## Reaching a target density in BaHgO2 (R-3m) by varying the biaxial strain in the (0001) plane

We want the biaxial strain in the (0001) plane at which BaHgO2 (R-3m) has a density of 6.49 g/cm³. A deviation of up to 0.01 g/cm³ is acceptable. The calculations use r2SCAN in GPAW 26.7.0. Runs are available only at -1.5, -1, -0.5 and 0 %.

First run: at 0 %, the result is 6.36 g/cm³. At this point the value is too low. A known fact helps here: stretching a crystal usually lowers its density. It points the search toward −1 %. The value for −1 % is 6.45 g/cm³.

By a linear estimate, the target lies at about −1.44 %. The nearest setting available is −1.5 %, which yields 6.49 g/cm³. That result is close enough to the target of 6.49 g/cm³. The search stops here.

Below, each run appears once, in the order in which it was made.

| strain (%) | density (g/cm³) |
|---|---|
| 0 | 6.36 |
| −1 | 6.45 |
| −1.5 | 6.49 |